### A screen of crystals of space group Cm that contain nitrogen for a chosen mean nearest-neighbour distance

Calculations with PBE in VASP, performed for one candidate at a time, were used to find which of 12 crystals of space group Cm that contain nitrogen has a mean nearest-neighbour distance of 2.2818 Å, within 0.0200 Å.

For every candidate, the mean atomic mass is available beforehand, as listed below.

| candidate | mean atomic mass (u) |
|---|---|
| HfMo2N3 | 68.7 |
| Ga2In4As3N3 | 72.1 |
| Sc2Ga3BN6 | 32.8 |
| Ta5WN3 | 125.6 |
| AlIn5As2N4 | 67.2 |
| Al7InP4N4 | 30.2 |
| TiSiSN2 | 27.2 |
| Ga2In3BN6 | 48.2 |
| YSc2In3N6 | 50.6 |
| AlGa5N6 | 38.3 |
| Hf2CN | 95.7 |
| Ga3AlN4 | 36.5 |

For crystals of space group Cm that contain nitrogen, earlier results indicate that the mean nearest-neighbour distance is mostly larger where the mean atomic mass is higher. This served as a guide in the search.

For TiSiSN2, the first candidate, the calculated mean nearest-neighbour distance is 1.8586 Å. With the value below the target, we turned to Hf2CN, whose mean atomic mass is higher at 95.7 u, giving 2.2753 Å. Hf2CN meets the target with 2.2753 Å, after two runs.